Tuning of the uniaxial stress of SiO2 (C222_1) by strain along [001] under uniaxial stress

The strain along [001] under uniaxial stress at which the uniaxial stress of SiO2 (C222_1) reaches -0.97 GPa within 0.09 GPa is sought. It is determined by PBE calculations with VASP. Results can be obtained at -2, -1, +1 and +2 % and at no intermediate or additional settings.

At +2 %, a value of 0.75 GPa is obtained. It is known that more stretching needs more tensile stress. With the current value too high, +1 % was therefore chosen next, and 0.38 GPa was obtained.

A linear estimate from the last two runs puts the target near -2.6 %. At -2 %, the closest setting available, -0.98 GPa is obtained. Since the target is reached within the tolerance, the search is complete.